**Dependence of the strain normal to the plane of NbWMo2 (P2/m) on biaxial strain in the (001) plane**

For NbWMo2 (P2/m), the biaxial strain in the (001) plane is sought that gives a strain normal to the plane of 0.991 %, with a tolerance of 0.200 %. All runs use PBE in CP2K. Only the settings -2, -1, +1 and +2 % are available for the calculations.

First setting: +1 %. Result: -0.934 %.

At this stage the result is too low, and a crystal that is stretched in a plane usually gets thinner across it. Setting -1 % is therefore run next. It gives 1.021 %. This is within the tolerance, and the search ends.